Which of 10 crystals that contain potassium has a minimum direct gap of 3.138 eV, to within 0.100 eV? We calculate the minimum direct gap for one candidate at a time, using r2SCAN in GPAW.

We begin with the mean atomic mass, already known for each candidate and collected in the table.

```
candidate          mean atomic mass (u)
KSe3Br (R3m)                         71
K2Ag2TeSe (P4mm)                     83
K5NaSe3 (P-62m)                      51
K3NaCr2O8 (P-3m1)                    27
KCuTe (P4/nmm)                       77
KGeI3 (R3m)                          98
KAs4IO6 (P6/mmm)                     47
K2GeBr6 (Fm-3m)                      70
RbK2SbCl6 (Fm-3m)                    50
KMnAs (P4/nmm)                       56
```

Earlier results for crystals that contain potassium show that mean atomic mass and minimum direct gap mostly move in opposite directions, so that a higher mean atomic mass tends to go with a smaller value of minimum direct gap. We use this to guide the choice among the candidates.

First we calculate K2GeBr6 and obtain a minimum direct gap of 0.895 eV. Since the result is too low, we choose K3NaCr2O8, whose mean atomic mass of 27 u is lower. The calculation gives 3.186 eV. We have therefore found the crystal we were looking for, after two runs in total.